## Selecting from crystals of space group Pm-3m that contain chlorine by transverse speed of sound

The search covers 8 crystals of space group Pm-3m that contain chlorine and seeks a transverse speed of sound of 4.87 km/s, within 0.04 km/s, using PET-OMAD-S in UPET for one candidate after another.

Each candidate comes with a known mean atomic mass, given below.

| candidate | mean atomic mass (u) |
|---|---|
| RbAg3Cl4 | 68.86 |
| BaSr3Cl8 | 56.98 |
| Li4H3Cl | 8.28 |
| NaAg3Cl4 | 61.05 |
| Cs3KCl4 | 72.45 |
| K4HCl3 | 32.97 |
| K4H3Cl | 24.36 |
| Rb3AgCl4 | 63.26 |

For crystals of space group Pm-3m that contain chlorine, earlier results link a higher mean atomic mass to a lower transverse speed of sound in most cases. The choice of the next candidate follows this trend.

The search starts with NaAg3Cl4, whose transverse speed of sound comes out at 1.48 km/s.

The result falls short of the target. The search moves to a lower mean atomic mass and takes Li4H3Cl (8.28 u), which gives 4.87 km/s.

The search ends here, after two runs, with this crystal as the answer.